The volume per atom of CdAu3 (Cu3Au type) depends on the pressure. We look for the pressure that gives 17.1 Å³, within 0.1 Å³. For this we run vdW-DF-C09 calculations in SIESTA 5.4.2. The calculations can be done only at 0, 3, 6 and 12 GPa.

The first run is at 12 GPa. It gives 16.6 Å³. So far the result is too low. Since pressure lowers the volume per atom, we move to 3 GPa. The result is 17.5 Å³.

The last two runs give a linear estimate of about 7.0 GPa. The nearest available setting is 6 GPa. There we get 17.1 Å³. The run at 6 GPa gives 17.1 Å³. That is close enough to 17.1 Å³. We needed three runs in total.